Which of the 8 crystals that contain germanium has a minimum direct gap of 0.339 eV, within 0.080 eV? We calculate the minimum direct gap of one candidate after another with PBEsol in Quantum ESPRESSO.

Earlier calculations provide the formation energy for each of the candidates, which we collect in the table below.

| candidate | formation energy (eV/atom) |
|---|---|
| BaGeO3 (R-3m) | −2.28 |
| HfTiGe2O6 (I4mm) | −2.31 |
| Cs2GePbBr6 (Fm-3m) | −1.34 |
| Ag2GeS3 (Cmc2_1) | −0.24 |
| CsTlGe2Cl6 (P4/mmm) | −1.15 |
| GeSnTeSe (R3m) | −0.26 |
| ZrSi2GeO8 (Pm) | −2.59 |
| Si3Ge2Sn (Imm2) | 0.09 |

Among crystals that contain germanium, a higher formation energy has mostly gone together with a smaller minimum direct gap in earlier results. This trend, which we apply only within crystals that contain germanium, guides our choice. ZrSi2GeO8 is calculated first, and its minimum direct gap is 1.543 eV. The value is too high. A higher formation energy should help, so we take CsTlGe2Cl6, whose formation energy is −1.15 eV/atom, and obtain 0.514 eV. Since the result is above the target, we turn to a crystal with a higher formation energy, namely GeSnTeSe (−0.26 eV/atom). It gives 0.235 eV. After three runs, the search stops without finding the crystal it was meant to find. The rule behind the search and the values obtained so far place the wanted formation energy between −1.15 eV/atom and −0.26 eV/atom, but no remaining candidate has a formation energy in that range. Of the crystals computed, GeSnTeSe came closest, with 0.235 eV.